## Ti3VSi8 (C222): reaching a target volume per atom by varying the biaxial strain in the (001) plane

We want to find the biaxial strain in the (001) plane at which the volume per atom of Ti3VSi8 (C222) reaches 13.511 Å³, within 0.020 Å³. To answer this, we run CHGNet 0.3.0 calculations in the chgnet package. We are restricted here to a fixed set of settings, namely -2, -1, 0, +1 and +2 %.

We begin at 0 %, which gives 13.761 Å³. The result is too high. Physics helps with the next choice here: stretching a crystal usually gives it more volume. Following this, we move to -2 %, which gives 13.511 Å³. The result is within the tolerance of the target value, so no further runs are needed. In total the search took two runs.